I want to find the strain along [1-100] under uniaxial stress at which In2SbP (R3m) has a uniaxial stress of 0.8 GPa, within 0.1 GPa. For this I use SevenNet-l3i5 in SevenNet. The runs I have available cover -2.4, -1.2, +1.2 and +2.4 % and nothing in between.

The first run, at +1.2 %, gives 0.6 GPa.

The current result is too low. I use the fact that more stretching needs more tensile stress, so +2.4 % is the natural next step. It gives 1.2 GPa. No available setting works here. The target of 0.8 GPa falls between the results of the neighbours +1.2 % and +2.4 %, and neither is within the tolerance. The closest is +1.2 % at 0.6 GPa. Interpolating linearly, I would expect the target at roughly +1.6 %.